# Finding a crystal with a set bulk modulus among crystals that contain gallium

Candidates: 10 crystals that contain gallium. Target bulk modulus: 55 GPa, within 2 GPa. Method: SevenNet-l3i5 in SevenNet, one candidate at a time.

The table lists the mean nearest-neighbour distance for each candidate. The values come from earlier calculations.

```
candidate         structure  mean nearest-neighbour distance (Å)
AlGaInAs3                Cm                                2.516
AlGaCo         half-Heusler                                2.455
GaCuHg2S4              Ama2                                2.386
GaCuSO                 P3m1                                2.123
Al2Ga2InAs5            Imm2                                2.504
Al2Ga2InSb4As            Cm                                2.636
AlGaSnO5               P2/m                                1.913
Al2Ga4As3N3            P3m1                                2.140
AlGa2In2As5              Cm                                2.524
AlGa2In2As2P3            Cm                                2.446
```

The choice is guided by earlier results for crystals that contain gallium. There, a larger mean nearest-neighbour distance usually means a lower bulk modulus.

The first candidate is Al2Ga2InAs5. Its bulk modulus comes out at 59 GPa. That is too high. The next candidate has a larger mean nearest-neighbour distance: AlGa2In2As5, at 2.524 Å. It gives 55 GPa. The result matches 55 GPa. This crystal is the answer.